# Solving for the pressure at which NbN (WC type) reaches a target change in volume per atom

The pressure is varied for NbN (WC type). The aim is a change in volume per atom of −2.544 %, with a tolerance of 0.100 %. Quantum ESPRESSO computes each run with PBEsol. The available settings are 3, 6, 9 and 12 GPa. No others can be used.

The first run is at 12 GPa. It gives −3.266 %. An extreme setting was tried first. The value there is too low. Only one direction is left open. Setting 6 GPa is run next. It yields −1.703 %. Draw a straight line through the last two points. It meets the target near 9.2 GPa. At 9 GPa, the closest setting, we get −2.501 %. That lies within the tolerance. The search took three runs.

The table lists every run described above, in the order in which it was made.

```
pressure (GPa)	change in volume (%)
12	-3.266
6	-1.703
9	-2.501
```